PBEsol calculations in VASP 6.6.1 are used to find the strain along [0001] under uniaxial stress that gives Ru (hcp) a volume per atom of 13.249 Å³. A result within 0.010 Å³ counts as a match. Calculations can be run at -2, -1, 0, +1 and +2 % and at no other settings.

At +1 %, the first result is 13.385 Å³.
A value that is too high calls for a change of setting. It is known that stretching a crystal usually gives it more volume. This points to -1 %. With -1 %, the value is 13.246 Å³.
That is within the allowed distance from 13.249 Å³. The search is complete.
Interpolation between the runs puts an exact value of 13.249 Å³ at about -0.96 %.